## The search for a given maximum atomic spin moment among crystals that contain chromium

The question considered here is which of 11 crystals that contain chromium reaches a maximum atomic spin moment of 2.63 μB to within 0.06 μB. Calculations in GPAW with PBE address it, candidate by candidate.

The volume per atom of each candidate is known from earlier calculations and is listed in the following table.

```
candidate            volume per atom (Å³)
ZnCrSeS (Cm)                        21.75
NbCrC2 (R-3m)                       10.03
NaCrO2 (R-3m)                       10.53
ZrCrN2 (P4/mmm)                     10.82
Ti3CrFe4S8 (P-3m1)                  14.53
Cr2Te3 (R-3)                        25.15
Na2CrO2 (Immm)                      13.88
ZrCrAgTe4 (P2/m)                    28.37
CrFeAs2 (P-3m1)                     15.04
MnCrTl2Cl6 (P4/mmm)                 25.27
Cr3Co3Bi2 (P-6m2)                   15.24
```

For crystals that contain chromium, previous results suggest that the volume per atom and the maximum atomic spin moment tend to rise together: those with a larger volume per atom mostly have a larger maximum atomic spin moment. This serves as a guide in the present search.

The search begins with Na2CrO2, for which the calculation gives 2.88 μB.

Since the result exceeds the target, the next candidate is chosen with a smaller volume per atom. This is ZrCrN2, with a volume per atom of 10.82 Å³, and its calculation yields 2.66 μB.

With this result, the crystal sought has been found, the target of 2.63 μB having been met after two runs.